Which share of Si replaced by Ge gives AlCo2Si2 (P-3m1) the wanted volume per atom

We search for the share of Si replaced by Ge that brings the volume per atom of AlCo2Si2 (P-3m1) to 13.187 Å³, allowing 0.060 Å³, using PET-OMat-S in UPET. The available runs cover 0, 25, 50, 75 and 100 % and no other settings.

At 75 %, the first result is 13.375 Å³. This is too high, and one run does not show which way to go. A second run at 100 % gives 13.688 Å³. The straight line through the last two results meets the target at roughly 60 %. Running at the nearest setting, 50 %, gives 13.057 Å³. Between the neighbouring settings 50 % and 75 %, the result passes 13.187 Å³, but neither setting lands within the tolerance. The best available is 50 %, which gives 13.057 Å³. Interpolating linearly between the two results gives an estimate of about 60 %.